Strain along [010] under uniaxial stress as a control on the density of Zn3HgTe4 (Amm2)

For Zn3HgTe4 (Amm2), we search for the strain along [010] under uniaxial stress that yields a density of 6.597 g/cm³ within 0.004 g/cm³, running LDA calculations in CP2K. Only the settings -3, -2, -1 and 0 % enter the calculations, so the answer must come from among them.

Starting at -1 %, we find 6.540 g/cm³. The current result is too low, and stretching a crystal usually lowers its density. The next run therefore uses -3 % and yields 6.595 g/cm³. With this result inside the tolerance, the search concludes.